What strain along [0001] under uniaxial stress gives GaAlN2 (P3m1) the band gap we are after

The question is simple: for which strain along [0001] under uniaxial stress does the band gap of GaAlN2 (P3m1) come to 4.315 eV, within a margin of 0.020 eV? Calculations with G0W0@PBE in VASP 6.6.1 supply the answer. Each structure had first been relaxed with PBEsol, a separate method from that used for the calculations themselves. Any answer has to come from a short list, since runs are available at -2.4, -1.2, 0, +1.2 and +2.4 % and nowhere in between.

The first run, at -2.4 %, gives 4.413 eV. The search began at an extreme setting, and the result came out too high. That leaves settings on one side only. Trying -1.2 % next gives 4.402 eV. We are heading the right way but have not gone far enough, so 0 % comes next. It gives 4.307 eV. The result is within the tolerance, so the search finishes after three runs.